### A screen of crystals that contain carbon for a chosen elastic constant C11

Among 10 crystals that contain carbon, we look for an elastic constant C11 of 543.3 GPa, allowing a tolerance of 10.0 GPa. The elastic constant C11 is computed with MACE-MPA-0 in MACE 0.3.16, one candidate at a time. The table below lists the volume per atom of the candidates, as obtained in earlier calculations.

| candidate | structure | volume per atom (Å³) |
|---|---|---|
| NbAlC2 | R-3m | 10.76 |
| V2WC3 | I4/mmm | 9.56 |
| MoC | WC type | 10.28 |
| NbWSiC | R3m | 13.40 |
| Zr2Hf2C3N | R3m | 12.62 |
| Mg2Co3Cu3C2 | P-4m2 | 11.20 |
| Mn3Ga2Fe3C2 | P-4m2 | 11.19 |
| YNbC2 | R-3m | 13.36 |
| Mn6SiGeC2 | P4/mmm | 11.09 |
| ScZnAlC2 | P-4m2 | 13.55 |

For crystals that contain carbon, earlier results indicate that the elastic constant C11 is mostly lower when the volume per atom is larger. The search makes use of this.

Starting with NbWSiC, we obtain an elastic constant C11 of 260.7 GPa. The result lies below the target. Moving to a smaller volume per atom, we calculate MoC (volume per atom 10.28 Å³) and find 548.4 GPa. The search thus ends with this crystal, which meets the target within the tolerance.